The aim is to find the strain along [111] under uniaxial stress giving LiCl (rock salt) a uniaxial stress of 0.62 GPa, accurate to 0.10 GPa. Each run is an r2SCAN calculation in GPAW. Any answer must be taken from the settings that can actually be run, which are -2, -1, +1 and +2 %.

The first run, at +2 %, gives 1.28 GPa. The value so far is too high. Since more stretching needs more tensile stress, the next run moves to +1 %, which gives 0.65 GPa. That is within the tolerance, and the search is complete.